# A target formation energy among crystals that contain lanthanum

Which of 14 crystals that contain lanthanum has a formation energy of -2.904 eV/atom, within 0.100 eV/atom? We calculate the formation energy candidate by candidate with PBE in VASP.

The table below lists the volume per atom of each candidate from earlier calculations.

| candidate | volume per atom (Å³) |
|---|---|
| LaFe4As12 (Im-3) | 17.2 |
| LaSiGe (P2/c) | 23.0 |
| K2La2Zr3O10 (I4/mmm) | 15.5 |
| Rb2La2Sb2O (Imm2) | 33.1 |
| LaScTa2O8 (P2) | 13.1 |
| LaSc2BiO6 (R32) | 13.5 |
| LaVBi3 (Pbcm) | 28.6 |
| La3AgGeS7 (P6_3) | 23.4 |
| LaMn6Ge4P2 (Cmcm) | 14.6 |
| La2HfPbO6 (R-3) | 16.6 |
| La2Mn3Ag9 (C222) | 20.1 |
| KLaZr2O6 (Amm2) | 14.5 |
| LaGa2BiO6 (P-3m1) | 14.2 |
| LaAlAu3Si (P2/m) | 19.9 |

Earlier results indicate that, among crystals that contain lanthanum, the formation energy is mostly higher when the volume per atom is larger. We let this guide the search.

We start with La2Mn3Ag9. The calculation gives -0.026 eV/atom.

The result lies above the target. We move to a smaller volume per atom and choose LaScTa2O8 (13.1 Å³), which yields -3.188 eV/atom.

A straight line through the two latest results points to a volume per atom near 13.7 Å³. Of the candidates left, LaSc2BiO6 (13.5 Å³) fits best. It gives -2.905 eV/atom.

This crystal is the one the search looks for, and the search ends after three runs.